# Finding the pressure that gives La2ScAlO6 (P4/mmm) a target mean nearest-neighbour distance

Runs with r2SCAN in VASP 6.6.1 are used to find the pressure at which the mean nearest-neighbour distance of La2ScAlO6 (P4/mmm) equals 2.057 Å within 0.001 Å. Calculations are available only at the following settings: 0, 2, 4 and 6 GPa.

The search begins at 0 GPa, with a result of 2.075 Å. The value so far is too high. Since pressure usually brings the atoms closer together, the next run moves to 4 GPa, which gives 2.062 Å.

Drawing a straight line through the last two results puts the target near 5.5 GPa. At the nearest setting, 6 GPa, the result is 2.056 Å. This meets the target: at 6 GPa the value is 2.056 Å, after three runs.